The question is which of 8 crystals with the rock-salt structure reaches a volume per atom of 15.27 Å³, give or take 0.90 Å³. Each candidate gets its own PBE calculation in the unnamed plane-wave code. The table below gives the mean atomic mass for all candidates, known in advance.

| candidate | mean atomic mass (u) |
|---|---|
| GaC | 40.9 |
| TaPb | 194.1 |
| KI | 83.0 |
| AgCl | 71.7 |
| NaCd | 67.7 |
| AsP | 52.9 |
| CaSe | 59.5 |
| NiH | 29.9 |

In crystals with the rock-salt structure, the trend from earlier results is that the volume per atom is mostly larger where the mean atomic mass is higher. We'll let that guide the choice.

We start with NiH, and its volume per atom comes out at 6.45 Å³. Too low. Next is NaCd, whose mean atomic mass is higher at 67.7 u, and it gives 31.97 Å³. The linear estimate from the last two results says mean atomic mass should be about 43.0 u. We take GaC, with 40.9 u, the closest left, and get 10.62 Å³. A linear estimate from the last two runs points to a mean atomic mass of around 46.7 u. So next is AsP, at 52.9 u, and the result is 17.67 Å³. So here's where we ended up after four runs. Going by the results and the rule we searched with, the crystal we want should have a mean atomic mass between 40.9 u and 52.9 u. None of the candidates we haven't tried falls in that window, though. The closest we got was AsP, at 17.67 Å³.